## Looking through crystals that contain selenium for a given mean nearest-neighbour distance

Among 14 crystals that contain selenium, we want the one that reaches a mean nearest-neighbour distance of 2.783 Å, within 0.020 Å. We compute the mean nearest-neighbour distance with PET-MAD-S 1.6+D3(BJ) in UPET, one crystal after another.

The table gives the mean atomic mass of each candidate, which we know from the start:

| candidate | structure | mean atomic mass (u) |
|---|---|---|
| WMoSe3S | P2_1/m | 91 |
| HgSe | P3_221 | 140 |
| MgCd4Te3Se2 | R3m | 101 |
| Bi2Sb2Se3S3 | Cm | 99 |
| Al4TeSe2S | R3m | 53 |
| GaInSeS | P3m1 | 74 |
| W3MoSe8 | Imm2 | 107 |
| Ga4TeSe3 | P3m1 | 80 |
| AlPSe2S2 | P-4 | 47 |
| InSbTe2Se | R3m | 114 |
| TiPtSe2S2 | Cm | 78 |
| Mo2TeSe3 | Imm2 | 93 |
| KHgSe | C2/m | 106 |
| ZnSe | zinc blende | 72 |

If we look at earlier results for crystals that contain selenium, a higher mean atomic mass mostly comes with a larger mean nearest-neighbour distance. We choose the next candidate with that in mind. First up is Mo2TeSe3. It comes out at 2.555 Å. The result is below the target, so we go for a higher mean atomic mass. With InSbTe2Se, at 114 u, we get 2.918 Å. We take a linear estimate through the last two results: a mean atomic mass of about 106 u. The best match left is KHgSe, at 106 u, which gives 2.919 Å. The rule of thumb fails for KHgSe, whose result moves away from the target. We note that mean atomic mass isn't all that counts and keep going. Since we're above the target, we try Bi2Sb2Se3S3, with its lower mean atomic mass of 99 u. It gives 2.789 Å. That is the one we want, so we stop the search after four runs.